La3Sc (Imm2): locating the strain along [010] under uniaxial stress that yields a chosen uniaxial stress

Using r2SCAN in VASP, runs on La3Sc (Imm2) are made at several values of strain along [010] under uniaxial stress until the uniaxial stress comes to -0.5 GPa, within 0.1 GPa. Calculations could be carried out only at the following settings: -2.4, -1.2, +1.2 and +2.4 %.

The series began at +2.4 %, with a result of 1.1 GPa.

Given that more stretching needs more tensile stress, a value that is too high indicates on which side the next setting should lie. Accordingly, -1.2 % was chosen and gave -0.5 GPa.

The result agrees with the target of -0.5 GPa within the tolerance, so no further runs are needed. The search took two runs.